# Screening crystals of space group R-3m that contain silicon for a target elastic constant C13

Target: an elastic constant C13 of 136.32 GPa, within 3.00 GPa, among 13 crystals of space group R-3m that contain silicon. Candidates are computed in turn with SevenNet-l3i5 in SevenNet. Each candidate's formation energy, taken from earlier calculations:

| candidate | formation energy (eV/atom) |
|---|---|
| Mn2CdNi4Si | -0.2232 |
| CoPdSi2Ge2 | -0.2821 |
| ZnSiN2 | -0.3439 |
| TiNiSi4 | -0.3599 |
| Mn2Ni4HgSi | -0.1589 |
| Mn2Ni4AuSi | -0.2434 |
| NiIrSi4 | -0.4306 |
| NiRuSi4 | -0.3979 |
| Co2Ni2RuSi10 | -0.4287 |
| GaFe2Ag4Si | 0.2893 |
| SiGe5N8 | -0.1439 |
| CoPtSi4 | -0.4942 |
| CoIrSi4 | -0.5004 |

For crystals of space group R-3m that contain silicon, earlier results suggest that the elastic constant C13 is mostly lower where the formation energy is higher, so the choice follows the formation energy. The first candidate, NiIrSi4, gives 144.45 GPa. The result is too high. Next comes NiRuSi4, whose formation energy is higher (-0.3979 eV/atom). It gives 134.72 GPa. This crystal is the one the search was looking for.